We want the share of Ba replaced by Pb at which Ba3PdO4 (I4/mmm) has a density of 9.72 g/cm³, with a tolerance of 0.30 g/cm³. Each run is an r2SCAN calculation in VASP. For this question, the set of allowed settings is fixed: 0, 33.3, 66.7 and 100 %.

At 100 %, the first run gives 10.24 g/cm³. The result of the first run, made at the edge of the range of settings, was above the target. This leaves settings on one side only. Of these, 66.7 % is run next, with the result 8.92 g/cm³. No available setting meets the tolerance. The settings 66.7 % and 100 % are neighbours, and the target of 9.72 g/cm³ falls between their results. Of these, 100 % comes closest, with 10.24 g/cm³. Linear interpolation between them places the target at about 87 %.